The target is a minimum direct gap of 5.55 eV for AlB3N4 (P3m1), with a tolerance of 0.02 eV. The biaxial strain in the (11-20) plane is varied, and each setting is calculated with r2SCAN+D4 in VASP 6.6.1. The structures used here were relaxed with PBE before these calculations were made. Only the values -2, -1, 0, +1 and +2 % can be sampled in the calculations.

A first run at 0 % yields 5.50 eV. The value is too low. With one run, the direction is not yet known. A second run at +2 % gives 5.08 eV. The last change moved the value away from the target. At -1 %, on the other side, the result is 5.56 eV. This is within the tolerance of the target. The search ends here. The runs, interpolated, place an exact 5.55 eV at about -0.83 %.